A target minimum direct gap among crystals of space group C2/m that contain sulfur

I wanted to find which of 13 crystals of space group C2/m that contain sulfur has a minimum direct gap of 0.630 eV, within 0.080 eV, calculating the minimum direct gap for one candidate at a time with PBE in VASP. Earlier calculations provide the formation energy for all candidates. I list them here.

| candidate | formation energy (eV/atom) |
|---|---|
| Na2LaLuS4 | -1.84 |
| Cs2LaLuS4 | -1.84 |
| Mg3Zn2Pb3S8 | -0.81 |
| Pb5Se3S2 | -0.56 |
| TaPb2BiS6 | -0.53 |
| TiPt2SnS8 | -0.54 |
| Pb4SeS3 | -0.55 |
| NaAu3S2 | -0.25 |
| ZrZnTl2S4 | -0.85 |
| TiZnTl2S4 | -0.73 |
| YTaPb2S6 | -0.98 |
| Sb4Te3S3 | -0.15 |
| Na2In2S3 | -0.83 |

Earlier results for crystals of space group C2/m that contain sulfur show that those with a higher formation energy mostly have a smaller minimum direct gap. I use this to guide the choice. Starting candidate: ZrZnTl2S4, result 1.097 eV. To bring the value down, I picked TaPb2BiS6, with a higher formation energy (-0.53 eV/atom), and got 0.685 eV. With this result inside the tolerance, I have found the crystal, after two runs.